For Cs2S3 (Cmc2_1), the aim is a minimum direct gap of 2.466 eV within 0.005 eV, reached by varying the biaxial strain in the (010) plane. The runs use HSE06 in Quantum ESPRESSO 7.5. All structures had been relaxed with PBEsol prior to the calculations reported here. Runs can be carried out at -2, -1, 0, +1 and +2 %, and at no other setting.

At +1 %, the initial run gives 2.444 eV. To learn which way to move from a value below the target, a second calculation is carried out at −1 %. It gives 2.491 eV. Following a straight line through the two latest results leads to about +0.1 %. The nearest setting, 0 %, produces 2.468 eV. The target of 2.466 eV is thereby met within the tolerance, and the search ends after three runs.